## Matching a wanted volume per atom across crystals of space group P-3m1 that contain oxygen

Which of 8 crystals of space group P-3m1 that contain oxygen has a volume per atom of 9.19 Å³, within 0.30 Å³? We calculate the volume per atom for one candidate at a time, with PBEsol+D3 in SIESTA. The mean atomic mass of every candidate is already known. The table lists it.

| candidate | mean atomic mass (u) |
|---|---|
| AlGaAg2O4 | 47.1 |
| AlGaCu2O4 | 36.0 |
| La2O3 | 65.2 |
| MgZnO2 | 30.4 |
| ZnCd5O6 | 60.3 |
| NaAg3C2O6 | 38.9 |
| Mg3H4O5 | 13.1 |
| La2SO2 | 68.4 |

We draw on earlier results for crystals of space group P-3m1 that contain oxygen. In these, a higher mean atomic mass mostly means a larger volume per atom. That steers the choice. First we calculate La2O3. We get 15.82 Å³. Too high. MgZnO2 has a lower mean atomic mass, 30.4 u. Its result is 9.40 Å³. MgZnO2 meets the target with 9.40 Å³. The search takes two runs.